This section seeks, among 11 crystals of space group P-43m that contain carbon, a crystal whose longitudinal speed of sound equals 7.01 km/s to within 0.30 km/s, with each candidate calculated in turn using PET-MAD-S 1.6 as implemented in UPET.

For each of the candidates, the mean nearest-neighbour distance is known from previous calculations, as summarised in the table that follows.

\begin{tabular}{lr}
\hline
candidate & mean nearest-neighbour distance (Å) \\
\hline
Si4GeC3 & 1.9876 \\
Ti4GeC3 & 2.1149 \\
Si3SnC4 & 1.9450 \\
SiSn3C4 & 2.0237 \\
Si4Ge3C & 2.1369 \\
GeSn4C3 & 2.2792 \\
Si7C & 2.1207 \\
Ge5C3 & 2.0821 \\
Sn5C3 & 2.3255 \\
MgBe7C4 & 1.9172 \\
SiC7 & 1.6317 \\
\hline
\end{tabular}

Previous results for crystals of space group P-43m that contain carbon suggest an opposing trend: where the mean nearest-neighbour distance is larger, the longitudinal speed of sound is mostly lower, and the search draws on this. The first crystal calculated is MgBe7C4, which gives 11.89 km/s. With the value too high, the next choice is Si4Ge3C, which has a larger mean nearest-neighbour distance of 2.1369 Å and gives 6.92 km/s. This is accordingly the crystal that the search set out to find.